The aim here is to find the strain along [111] under uniaxial stress at which the uniaxial stress of LiZnN (half-Heusler) reaches -2.29 GPa, within 0.20 GPa. Calculations with SCAN in VASP provide the answer. Runs are available at -1, -0.5, +0.5 and +1 % and at no other settings.

The first run, at +1 %, gives 1.89 GPa. So far the result is too high. Physics offers a guide here: more stretching needs more tensile stress. Following that hint, the next run uses +0.5 % and yields 0.98 GPa. On a linear estimate, the target lies at about -1.30 %. The nearest setting that can be used is -1 %, and it gives -2.16 GPa. That falls inside the tolerance, which brings the search to a close.